Task: among 9 crystals that contain molybdenum, find one whose longitudinal speed of sound is 7.425 km/s, within 0.100 km/s. Candidates are computed one after another. We use PBEsol in the unnamed plane-wave code.

The mean nearest-neighbour distance of every candidate is known from earlier calculations. It is shown below.

```
candidate   structure  mean nearest-neighbour distance (Å)
TiVMo2N4         P3m1                                 2.10
AgMo3          P4/mmm                                 2.71
VMo4Si2Ge      I4/mcm                                 2.51
PtIrMo6          Pm-3                                 2.54
ZrHfMo4N6        P312                                 2.18
Zr2Mo2SiC3     P6_3mc                                 2.25
Ta3MoC4          Pmmm                                 2.20
VMo2N3            R32                                 2.11
NbMoSi          P-62m                                 2.55
```

We limit the rule to crystals that contain molybdenum. For these, earlier results show that a larger mean nearest-neighbour distance mostly means a lower longitudinal speed of sound. The next candidate is chosen accordingly.

The search begins with ZrHfMo4N6. It gives 7.944 km/s. Too high. The next candidate needs a larger mean nearest-neighbour distance. We take Zr2Mo2SiC3, at 2.25 Å. The result is 7.722 km/s. This is too high. So a crystal with a larger mean nearest-neighbour distance comes next. That is VMo4Si2Ge, with a mean nearest-neighbour distance of 2.51 Å. It gives 6.962 km/s. Final step: no candidate qualifies. The results so far call for a mean nearest-neighbour distance between 2.25 Å and 2.51 Å. The search rule points to the same range. None of the candidates not yet tried lies there. Of all three runs, the closest result was 7.722 km/s, for Zr2Mo2SiC3.